### Selecting from crystals that contain indium by formation energy

The aim is to find, among 13 crystals that contain indium, a crystal whose formation energy is −0.49 eV/atom to within 0.10 eV/atom. Candidates are calculated one after another using PBEsol in VASP 6.6.1. The volume per atom of each candidate is known from earlier calculations and is listed below.

```
candidate     structure  volume per atom (Å³)
Sc2AlInO6            R3                10.998
MnInF4            P-43m                18.035
In3Ni2Au3Pd4       P3m1                15.805
Al3In            I4/mmm                18.637
InHgPt             P3m1                21.674
AlInSe3        P6_3/mmc                24.069
AlGa3In2As5P         Cm                23.957
In5SbP4           I-4m2                27.083
LaIn2SbO6         P-3m1                15.016
Sc2In2As3F3          C2                21.512
InCoF4            P-43m                16.949
YScAlInO6            R3                11.384
In2BAsP2           Imm2                20.770
```

For crystals that contain indium, previous results indicate that the formation energy is mostly higher where the volume per atom is larger. The choice of candidates is guided accordingly.

Calculation begins with Sc2In2As3F3, which gives −1.66 eV/atom.

Since the value falls short of the target, the next candidate has a larger volume per atom. This is In5SbP4 (27.083 Å³), which yields −0.15 eV/atom.

From the last two results, a straight line indicates a volume per atom of roughly 25.829 Å³. AlInSe3, whose volume per atom of 24.069 Å³ is nearest among those left, gives −0.55 eV/atom.

This is the crystal that was sought, and the search ends here.